To find which of 11 crystals of space group P-43m came to a lattice parameter a of 6.70 Å, within 0.04 Å, candidates were calculated singly in CP2K with optB88-vdW.

Below, the already known mean atomic mass is listed for every candidate.

| candidate | mean atomic mass (u) |
|---|---|
| Al4As3P | 45.46 |
| Ga4As3P | 66.83 |
| Al3GaP4 | 34.32 |
| Si7Sn | 39.41 |
| Li3NbS4 | 30.25 |
| Pt4Si3Ge5 | 102.31 |
| In4BiSb3 | 129.19 |
| In4As3P | 89.38 |
| Ga4Bi3Sb | 128.45 |
| SiSn3C4 | 54.03 |
| Zn4TeS3 | 60.66 |

In earlier results for crystals of space group P-43m, those with a higher mean atomic mass tended to have a larger lattice parameter a. Candidates were chosen with this in mind.

The first candidate was Pt4Si3Ge5, whose lattice parameter a came out as 6.04 Å. Too low. The search moved to a higher mean atomic mass and chose In4BiSb3, at 129.19 u, which gave 6.72 Å. In4BiSb3 met the target with 6.72 Å, after two runs.